We sought which of 10 crystals that contain silicon has a density of states near the Fermi level of 0.179 states/eV per atom, within 0.010 states/eV per atom, calculating the density of states near the Fermi level one candidate at a time with r2SCAN in the unnamed code. All calculations were carried out on structures that had been relaxed beforehand using rVV10.

Each candidate's mean atomic mass, known in advance, is listed below.

| candidate | mean atomic mass (u) |
|---|---|
| SnGeSiC (R3m) | 57.9 |
| Nb2Si3Sn2C3 (P3m1) | 54.4 |
| Si2GeSnC2 (P3m1) | 45.3 |
| TaSi2SnC2 (P3m1) | 63.3 |
| SiSCl2 (C2/m) | 32.8 |
| SiC (P-6m2) | 20.0 |
| Si2GeC (Cm) | 35.2 |
| Si3Sn2Pb2C3 (P3m1) | 77.2 |
| Pt2Si3Sn2C3 (P3m1) | 74.8 |
| Si2C3 (R-3m) | 18.4 |

The choice among the candidates is guided by earlier results for crystals that contain silicon, in which a higher mean atomic mass mostly came with a higher density of states near the Fermi level. Calculated first, SiC has a density of states near the Fermi level of 0.085 states/eV per atom. As the result is too low, SiSCl2 was taken next because of its higher mean atomic mass, 32.8 u, and it gives 0.187 states/eV per atom. As this value agrees with 0.179 states/eV per atom within the tolerance, this is the crystal sought, and the search ends here.